Among 13 crystals that contain lutetium, which one has a maximum zone-centre phonon frequency without LO shift of 819.40 cm⁻¹ to within 30.00 cm⁻¹? I find out by calculating candidates one by one with PET-OMat-S, in UPET 0.3.1.

From earlier calculations, the candidates have the mean nearest-neighbour distances shown here.

| candidate | structure | mean nearest-neighbour distance (Å) |
|---|---|---|
| LuNi2Ge2 | I4/mmm | 2.493 |
| LuMgIn3Tl3 | P-4m2 | 3.315 |
| Lu2Ga8Cu | P4/mmm | 2.761 |
| LuFePt | Imma | 2.693 |
| LuIn3C3 | P6_3/mmc | 2.318 |
| LuTaO4 | C2/c | 1.968 |
| LuFeBi2O6 | R3 | 2.128 |
| LuAl2 | cubic Laves | 2.899 |
| Lu2AlAs3 | P-6m2 | 2.794 |
| LuFeTe3 | cubic perovskite | 2.787 |
| LuBi | rock salt | 3.122 |
| LuAlO3 | P6_3/mmc | 1.937 |
| LuAu2B2C | I4/mmm | 1.959 |

For crystals that contain lutetium, earlier results show that a lower maximum zone-centre phonon frequency without LO shift mostly comes with a larger mean nearest-neighbour distance. This guides my choice among the candidates. I start with LuNi2Ge2 and obtain 264.69 cm⁻¹. The value falls short of the target. Next comes LuAlO3, with a smaller mean nearest-neighbour distance of 1.937 Å, and it gives 813.99 cm⁻¹. The search is complete after two runs, since this is the crystal sought.